Calculations with PBE in VASP 6.6.1 were used to determine at which biaxial strain in the (001) plane the volume per atom of Si5GeN8 (Pm) comes to 10.846 Å³, within 0.020 Å³. Runs are available at -2.4, -1.6, -0.8 and 0 % and at no other settings, which means the setting in question can only be one of these.

The initial run is made at -2.4 % and gives 10.610 Å³. It is known that stretching a crystal usually gives it more volume. With the current value too low, this pointed the search toward -1.6 %, and the run there gave 10.724 Å³.

From a straight line through the last two runs, the target should be reached at about -0.74 %. The next run is therefore made at -0.8 %, the nearest setting available, and gives 10.837 Å³. The target of 10.846 Å³ is reached at -0.8 %, which gives 10.837 Å³, after three runs.

Taken together, the runs described above are summarized below in the order of their execution.

| strain (%) | volume per atom (Å³) |
|---|---|
| -2.4 | 10.610 |
| -1.6 | 10.724 |
| -0.8 | 10.837 |